**Band gap screening across crystals that contain selenium**

Which of these 11 crystals that contain selenium reaches a band gap of 0.74 eV, to within 0.06 eV? Candidates were calculated one by one, PBE+D3(BJ) in VASP. Geometries come from an earlier relaxation with LDA. For guidance, the known mean atomic mass of every candidate is listed below.

| candidate | structure | mean atomic mass (u) |
|---|---|---|
| GaIn3Se4 | I-42m | 91 |
| GeSeS | I2_12_12_1 | 61 |
| Rb5SeCl3 | P-62m | 68 |
| Cs5SeCl3 | P-62m | 94 |
| GeSeS | P1 | 61 |
| GeSeS | Cc | 61 |
| K5SeCl3 | P-62m | 42 |
| GaCuSe2 | I-42d | 73 |
| Na2H2SeO | Pm | 24 |
| TlBiTeSe | R3m | 155 |
| GeSeS | Pc | 61 |

For crystals that contain selenium, previous results show a trend: higher mean atomic mass, mostly smaller band gap. The choice of candidates follows it.

The calculated band gap of GeSeS (I2_12_12_1), the first candidate, is 1.43 eV.

That is above target. Next is GaIn3Se4, with a higher mean atomic mass of 91 u. Result: 0.00 eV.

A linear estimate through the last two runs gives about 75 u in mean atomic mass. The closest candidate not yet run is GaCuSe2, at 73 u. It gives 0.30 eV.

The result is too low. Rb5SeCl3, whose mean atomic mass is 68 u and so lower, gives 0.74 eV.

This crystal meets the target within the tolerance. Total: four runs.